The goal is a mean nearest-neighbour distance of 2.5519 Å, within 0.0010 Å, for SiGe4Sn3 (R3), and the setting we vary is the biaxial strain in the (0001) plane. All runs use MACE-MPA-0 in MACE 0.3.16. The calculations can only be carried out at -1, 0, +1 and +2 %, so the answer has to come from among these settings.

The first run, at 0 %, gives 2.5622 Å. Our current value is too high. Physics points the way here: stretching a crystal usually moves its atoms apart. Following that, we moved to −1 % and obtained 2.5524 Å. That is close enough to the target of 2.5519 Å, and no further runs are needed.